For KYTi2O6 (P4/mmm), I searched for the pressure that gives a volume per atom of 11.488 Å³ within 0.020 Å³, using calculations with MACE-MPA-0 in MACE. Only 0, 1.5, 3 and 6 GPa could be used as settings in my runs.

The first calculation was at 0 GPa, and the result was 11.840 Å³. Because pressure lowers the volume per atom, and my value was too high, I tried 3 GPa next and obtained 11.653 Å³. A straight line through the last two runs reaches the target at about 5.6 GPa. The nearest setting I could use was 6 GPa, and it gave 11.480 Å³. Because this result is within the tolerance of the target, I did not need any further runs.